At which pressure does the maximum zone-centre phonon frequency without LO shift of TiSe2 (CdI2 type) reach 327 cm⁻¹, within 2 cm⁻¹? Calculations with r2SCAN+D3(BJ) in VASP 6.6.1 answer this. Only a discrete set of settings can be examined here, namely 0, 1.5, 3 and 6 GPa.

We begin at 0 GPa and obtain 308 cm⁻¹.

The first run used a setting at one end of the available range, and its value came out too low. Only the settings on one side of it therefore remain, and the next is 1.5 GPa, which gives 321 cm⁻¹.

We moved the right way, though not far enough, and so continue to 6 GPa, which yields 341 cm⁻¹.

A linear estimate from the last two runs places the target near 2.9 GPa. We take the nearest available setting, 3 GPa, and obtain 328 cm⁻¹.

The target of 327 cm⁻¹ is thus met within the tolerance, and the search ends.

For reference, the runs are gathered below in the sequence in which they were performed.

```
pressure (GPa)  max. phonon at Γ, no LO shift (cm⁻¹)
0                                                308
1.5                                              321
6                                                341
3                                                328
```